## Finding a given effective hole mass among crystals that contain zinc

I looked for a crystal among 17 crystals that contain zinc with an effective hole mass of 1.649 mₑ within 0.060 mₑ, calculating one candidate at a time with WC in SIESTA 5.4.2.

Below is the band gap of each candidate, taken from earlier calculations.

```json
[
  {"candidate": "Zn2Cd3Te5", "structure": "R3m", "band gap (eV)": 0.7},
  {"candidate": "Ca2Zn2S3O", "structure": "Pmm2", "band gap (eV)": 1.6},
  {"candidate": "MgZn2CdTe3Se", "structure": "Pm", "band gap (eV)": 1.0},
  {"candidate": "MgZn2Cd2S5", "structure": "R3m", "band gap (eV)": 1.6},
  {"candidate": "Mg2ZnCdSeS3", "structure": "Cm", "band gap (eV)": 2.1},
  {"candidate": "ZnGeO2", "structure": "Pmc2_1", "band gap (eV)": 2.0},
  {"candidate": "MgZnCd2O4", "structure": "Pm", "band gap (eV)": 0.5},
  {"candidate": "Zn4Si2GeSnN8", "structure": "P1", "band gap (eV)": 1.9},
  {"candidate": "ZnSiN2", "structure": "Pna2_1", "band gap (eV)": 3.6},
  {"candidate": "Zn3Cd2SeS4", "structure": "R3m", "band gap (eV)": 1.4},
  {"candidate": "MgZn2CdO4", "structure": "I-42m", "band gap (eV)": 0.9},
  {"candidate": "MgZnSe2", "structure": "Pmn2_1", "band gap (eV)": 1.9},
  {"candidate": "ZnCO3", "structure": "R-3c", "band gap (eV)": 3.8},
  {"candidate": "ZnAlInO4", "structure": "R3m", "band gap (eV)": 1.9},
  {"candidate": "Zn6Te3Se2S", "structure": "P31m", "band gap (eV)": 0.6},
  {"candidate": "ZnGeN2", "structure": "Pna2_1", "band gap (eV)": 1.9},
  {"candidate": "MgZn2CdSeS3", "structure": "Cm", "band gap (eV)": 1.8}
]
```

For crystals that contain zinc, earlier results show a larger effective hole mass mostly in those with a larger band gap. The search follows this.

The first candidate is Mg2ZnCdSeS3, with an effective hole mass of 0.483 mₑ.

The result is below the target, so I took ZnCO3, with a larger band gap of 3.8 eV. It gives 1.666 mₑ.

This is the crystal in question. The search is finished after two runs.